## Screening crystals of space group C222_1 for a target band gap

We looked for a crystal with a band gap of 2.915 eV, give or take 0.100 eV, among 12 crystals of space group C222_1. Candidates were calculated one by one with PBEsol in VASP.

The volume per atom of every candidate is already known from earlier calculations:

```
candidate  volume per atom (Å³)
Sc3TaO7                    11.6
LaN3O9                     16.3
Si4GeSn                    22.5
Al3AsP2                    21.2
Ba2SiGe3                   26.7
RbLaSi4                    23.2
Na2ZnGeO4                  13.5
SiO2                       15.4
Ga2InSb3                   30.5
LaGaSb2                    26.8
Na2ZnPbO4                  15.7
Lu3TaO7                    12.7
```

In earlier results for crystals of space group C222_1, the ones with a larger volume per atom have mostly had a smaller band gap. We use this to pick the next candidate. We start with Sc3TaO7, which gives 3.378 eV. That is too high, so next comes a crystal with a larger volume per atom: Na2ZnGeO4, at 13.5 Å³. It gives 2.602 eV. A straight line through the last two results puts the target at a volume per atom of about 12.7 Å³. Of the crystals left, Lu3TaO7 comes nearest (12.7 Å³) and gives 3.264 eV. After three runs, the search ends without a match. Going by the results so far and the rule behind the search, the crystal we want should have a volume per atom between 12.7 Å³ and 13.5 Å³, but none of the untried candidates falls in that range. The nearest result was Na2ZnGeO4's, at 2.602 eV.